One of 11 bismuth-doped crystals is wanted with a substitution energy of 7.92 eV, within 0.30 eV. Candidates are calculated one at a time with PBEsol, using the unnamed code.

What earlier calculations tell us about the distance to the site's neighbours of the candidates is summarised in this table.

```
candidate   crystal structure                             defect  mean distance to neighbours (Å)
Mg2SnSe3                 Immm         Bi-doped, cell of 30 atoms                            2.926
ZnS                    P6_3mc         Bi-doped, cell of 32 atoms                            2.584
MgZnCd2Te4               Amm2         Bi-doped, cell of 32 atoms                            2.797
TiPtTe2Se2                  –  Bi-doped, sheet, cell of 24 atoms                            2.938
HfTi3CN3                  R3m         Bi-doped, cell of 32 atoms                            2.340
Mg7ZnS8                  Cmmm         Bi-doped, cell of 48 atoms                            2.711
SnPbTe2                  R-3m         Bi-doped, cell of 28 atoms                            3.148
CaF2                 fluorite         Bi-doped, cell of 24 atoms                            2.492
CuAgHgSnS4                I-4         Bi-doped, cell of 32 atoms                            2.635
ZnCr2Se2O2                 Cm         Bi-doped, cell of 28 atoms                            2.755
GeSn2Te4                  P-1         Bi-doped, cell of 35 atoms                            3.114
```

For bismuth-doped crystals, previous calculations show that those with a larger distance to the site's neighbours usually have a lower substitution energy, and the search makes use of this trend.

For Bi-doped TiPtTe2Se2, the first crystal tried, the result is 0.87 eV. That is too low, so the next candidate should have a smaller distance to the site's neighbours: Bi-doped HfTi3CN3, with 2.340 Å. It gives 8.14 eV. This is within the tolerance of the target value, so this crystal is the answer.